# Searching crystals of four elements for a target band gap

Candidates: 10 crystals of four elements. Wanted: a band gap of 1.543 eV, tolerance 0.100 eV. The band gap is computed candidate by candidate with HLE17 in VASP. Before these calculations, the geometries were relaxed with r2SCAN.

Each candidate's mean atomic mass is known in advance:

| candidate | mean atomic mass (u) |
|---|---|
| AlGa2SbAs2 (P3m1) | 73 |
| AlInAsP (R3m) | 62 |
| ZnAg2SnS4 (I-42m) | 66 |
| Ba2ZrTiO6 (Fm-3m) | 51 |
| MgZnHgS3 (P3m1) | 64 |
| Al2AgAuO4 (C2/m) | 53 |
| Mg2GaCuSe4 (I-42m) | 62 |
| Sc2AlIn2N5 (R-3m) | 42 |
| ScAlSb2O6 (R3m) | 41 |
| Zr2SiGeO8 (I-4m2) | 34 |

The search relies on earlier results for crystals of four elements. In these, the band gap is mostly smaller where the mean atomic mass is higher. AlGa2SbAs2 is calculated first. It gives 0.000 eV. The value is too low, so the search moves to a lower mean atomic mass. AlInAsP has 62 u, and its result is 1.566 eV. The target was 1.543 eV. This crystal meets it. No further candidates are needed.